For MgZn2CdO4 (P3m1), the biaxial strain in the (0001) plane is sought at which the volume per atom equals 12.78 Å³ to within 0.02 Å³. Each run uses PBEsol in VASP 6.6.1. Calculations are available only at -2.25, -1.5, -0.75 and 0 %.

A first calculation at -1.5 % gives 12.68 Å³. It is known that stretching a crystal usually gives it more volume. With the value so far too low, the search moves to -0.75 %, which yields 12.78 Å³. This run is within the tolerance, and the search concludes after two runs.